The aim is to identify, among 11 crystals that contain molybdenum, one with a Fermi velocity of 3.98 ×10⁵ m/s within 0.10 ×10⁵ m/s. The candidates are calculated one after the other with PW91 in SIESTA. Relaxation of the crystal structures had been carried out with PBEsol before the present calculations were made.

The mean atomic mass of each candidate is already known and is listed in the table below.

| candidate | mean atomic mass (u) |
|---|---|
| VMoC2 (P-3m1) | 42.73 |
| HfMoN2 (P-6m2) | 75.61 |
| ZrMoN2 (P-3m1) | 53.80 |
| AlMo (R-3m) | 61.47 |
| TiMoC2 (P-3m1) | 41.96 |
| TaMoC2 (P-3m1) | 75.23 |
| WMoC2 (P-3m1) | 75.95 |
| IrMo (R-3m) | 144.09 |
| NiMo (R-3m) | 77.32 |
| WMo (Cmmm) | 139.90 |
| NbMoN2 (P-6m2) | 54.22 |

Earlier results for crystals that contain molybdenum show that those with a higher mean atomic mass mostly have a higher Fermi velocity. This is used to guide the choice of candidates. As the first candidate, VMoC2 is taken. Its Fermi velocity comes out as 3.11 ×10⁵ m/s. The value is too low. The next candidate is therefore AlMo, whose mean atomic mass is higher, at 61.47 u, and for which 5.87 ×10⁵ m/s is obtained. If the last two results are joined by a straight line, the target corresponds to a mean atomic mass of about 48.64 u. Among the remaining crystals, ZrMoN2, at 53.80 u, lies nearest. It yields 3.63 ×10⁵ m/s. A straight line through the last two points meets the target at a mean atomic mass of about 55.00 u. The candidate nearest to this among those left is NbMoN2 (54.22 u), which gives 4.01 ×10⁵ m/s. With this, the crystal that was sought has been found.